A search of crystals that contain tellurium for a specified shear modulus

Among 15 crystals that contain tellurium, we look for a shear modulus of 5 GPa, within 1 GPa, by computing one candidate at a time with PBEsol in VASP 6.6.1. The table below gives the volume per atom of every candidate from earlier calculations.

<table>
<tr><th>candidate</th><th>volume per atom (Å³)</th></tr>
<tr><td>In2Te5 (I4/m)</td><td>33.21</td></tr>
<tr><td>AlCd2CuTe4 (I-42m)</td><td>30.39</td></tr>
<tr><td>Cs2TeI6 (Fm-3m)</td><td>43.46</td></tr>
<tr><td>Hg2TeS (I-42d)</td><td>29.72</td></tr>
<tr><td>Sn2TeSe (P4/mmm)</td><td>28.83</td></tr>
<tr><td>Mg3TeSe2 (P-3m1)</td><td>22.02</td></tr>
<tr><td>KLuTe2 (R-3m)</td><td>33.26</td></tr>
<tr><td>Mg3Zn2CdTe6 (P31m)</td><td>31.65</td></tr>
<tr><td>Li8TeS3 (Pm-3m)</td><td>16.80</td></tr>
<tr><td>MgZn2Cd2Te5 (Imm2)</td><td>31.45</td></tr>
<tr><td>NbAu3Te3Se (R3m)</td><td>28.87</td></tr>
<tr><td>SrPbTe2 (P4/mmm)</td><td>34.96</td></tr>
<tr><td>ZnHgTeS (P3m1)</td><td>26.63</td></tr>
<tr><td>Mg3CdTe2Se2 (Pmmm)</td><td>23.61</td></tr>
<tr><td>InAgTeSe (Pmm2)</td><td>30.06</td></tr>
</table>

The choice of candidates follows a trend seen in earlier results for crystals that contain tellurium. In these, a larger volume per atom usually comes with a lower shear modulus.

The search begins with In2Te5, which yields 15 GPa. A larger volume per atom should lower the result, so we calculate Cs2TeI6, with 43.46 Å³, and find 6 GPa. This crystal fulfils the criterion, which concludes the search.